# Screening crystals of space group R-3m for a chosen formation energy

Our task is to find, among 8 crystals of space group R-3m, a crystal whose formation energy equals −1.6144 eV/atom within 0.0600 eV/atom. Calculations with PBE in VASP 6.6.1 are carried out for one candidate at a time. The known values of the mean atomic mass for the candidates are given in the following table.

```json
[
  {"candidate": "Li4MnCo3O8", "mean atomic mass (u)": 24.2},
  {"candidate": "AgAuHg6", "mean atomic mass (u)": 188.5},
  {"candidate": "ZnSnSe2", "mean atomic mass (u)": 85.5},
  {"candidate": "Al4Ni2AgRu", "mean atomic mass (u)": 54.3},
  {"candidate": "Co3RuSi8", "mean atomic mass (u)": 41.9},
  {"candidate": "Er2V17B3", "mean atomic mass (u)": 56.0},
  {"candidate": "InFe2Co4Si", "mean atomic mass (u)": 61.3},
  {"candidate": "Zr2HfTi2O10", "mean atomic mass (u)": 41.1}
]
```

Earlier results for crystals of space group R-3m show that those with a higher mean atomic mass mostly have a higher formation energy as well. This guides the choice of the next candidate.

1. We begin with Co3RuSi8, for which the calculation gives −0.4167 eV/atom.
2. Since the value is too high, the next candidate should have a lower mean atomic mass. We choose Li4MnCo3O8 (24.2 u), which gives −1.5884 eV/atom.

The value is within the tolerance of the target, and this crystal is the one sought.